# Finding the biaxial strain in the (10-10) plane at which AlInO3 (R3c) reaches a target mean nearest-neighbour distance

Goal: find the biaxial strain in the (10-10) plane that gives AlInO3 (R3c) a mean nearest-neighbour distance of 1.955 Å, to within 0.001 Å. Method: PBE in VASP. Only -0.5, 0, +0.5 and +1 % can be used as settings.

At 0 %, the first run gives 1.951 Å. We try +0.5 % next, because the value is too low and stretching a crystal usually moves its atoms apart. The run gives 1.953 Å.

A straight line through the last two runs reaches the target at about +1.00 %. The nearest available setting is +1 %. It gives 1.955 Å. This is within the tolerance. The search ends after three runs.